# Search for a target minimum direct gap among crystals of space group R3m

This section searches 12 crystals of space group R3m for one whose minimum direct gap is 5.402 eV, within 0.200 eV. Each candidate is calculated separately with G0W0@PBE in ABINIT. The crystal structures were relaxed beforehand with PBE, a different method from the one used for these values. The following table gives the known mean atomic mass of every candidate.

```
candidate  mean atomic mass (u)
KNO3                      20.22
PbTiO3                    60.61
BaTiO3                    46.64
KClO3                     24.51
CsGeCl3                   62.38
SrTiO3                    36.70
SrHfO3                    62.82
NaNO3                     17.00
GeS                       52.34
CsGeI3                   117.25
SrZrO3                    45.37
KBrO3                     33.40
```

For crystals of space group R3m, a higher mean atomic mass has in earlier results usually been accompanied by a smaller minimum direct gap. The next candidate was selected accordingly.

The first candidate is GeS, with a calculated minimum direct gap of 0.643 eV.

Since the result is too low, NaNO3 is chosen next for its lower mean atomic mass of 17.00 u. Its calculated value is 6.819 eV.

By a straight line through the last two points, the target corresponds to a mean atomic mass of about 25.11 u. KClO3, with 24.51 u, is the closest of the remaining crystals and gives 8.810 eV.

The result for KClO3 moved away from the target, contrary to the rule of thumb, so the mean atomic mass does not alone determine the outcome. The search continues. To lower the result, a candidate with a higher mean atomic mass is selected: BaTiO3 (46.64 u), giving 4.742 eV.

From the last two results, a linear estimate gives a mean atomic mass of roughly 43.05 u. The nearest remaining candidate, SrZrO3, has 45.37 u and gives 5.440 eV.

As the result lies within the tolerance, the search ended with this crystal.